### Selection of a crystal with a prescribed volume per atom from crystals that contain oxygen

The aim is to identify, among 12 crystals that contain oxygen, a crystal whose volume per atom is 13.50 Å³ to within 0.20 Å³. Candidates are calculated one after another with PBEsol using the unnamed plane-wave code. The following table gives the known mean atomic mass for all candidates.

<table>
<tr><th>candidate</th><th>mean atomic mass (u)</th></tr>
<tr><td>PrBi2ClO4 (P4/mmm)</td><td>82.29</td></tr>
<tr><td>CdCu2SnO4 (P-31m)</td><td>52.78</td></tr>
<tr><td>TiAl2O5 (Cmcm)</td><td>22.73</td></tr>
<tr><td>LaScTa2O8 (C222)</td><td>56.15</td></tr>
<tr><td>SiGeO4 (Cmmm)</td><td>27.45</td></tr>
<tr><td>ScTaPb2O6 (Amm2)</td><td>73.63</td></tr>
<tr><td>Li4HfCO6 (C2)</td><td>26.19</td></tr>
<tr><td>Sc2Zr2O7 (Fd-3m)</td><td>34.94</td></tr>
<tr><td>SrHfO3 (I4/mcm)</td><td>62.82</td></tr>
<tr><td>Ba2CaZr3O9 (P-3m1)</td><td>48.83</td></tr>
<tr><td>Hf2TiGeO8 (Pm)</td><td>50.46</td></tr>
<tr><td>InWO3 (cubic perovskite)</td><td>69.33</td></tr>
</table>

Among crystals that contain oxygen, a higher mean atomic mass has mostly gone with a larger volume per atom in earlier results, and the search uses this as a guide.

The first candidate is Hf2TiGeO8, with a volume per atom of 10.91 Å³.

This result is too low. A crystal with a higher mean atomic mass is therefore next. This is ScTaPb2O6, with a mean atomic mass of 73.63 u. It gives 13.60 Å³.

As the result falls within the tolerance, this crystal is the one the search was for.